It is to be determined at which biaxial strain in the plane normal to [111] a pressure of 7.5 GPa ± 0.3 GPa is obtained for GaN (zinc blende). r2SCAN calculations are run in the unnamed code for this. No settings other than -2.5, -2.08, -1.67 and -1.25 % are accessible for the runs.

First, -1.67 % is tried. This gives 5.5 GPa. It is known that stretching a crystal lowers the pressure in it. With the current value too low, the search was therefore moved to -2.08 %, which gave 6.9 GPa. The value moved toward the target without reaching it. Going further, to -2.5 %, gives 8.4 GPa. The search ends without a setting inside the tolerance. Of the two neighbouring settings -2.5 % and -2.08 %, whose results enclose the target of 7.5 GPa, the closer one is -2.08 %, at 6.9 GPa. Linear interpolation between them places 7.5 GPa at about -2.25 %.

A complete list of the runs described above is given in the following table, in order of execution.

| strain (%) | pressure (GPa) |
|---|---|
| -1.67 | 5.5 |
| -2.08 | 6.9 |
| -2.5 | 8.4 |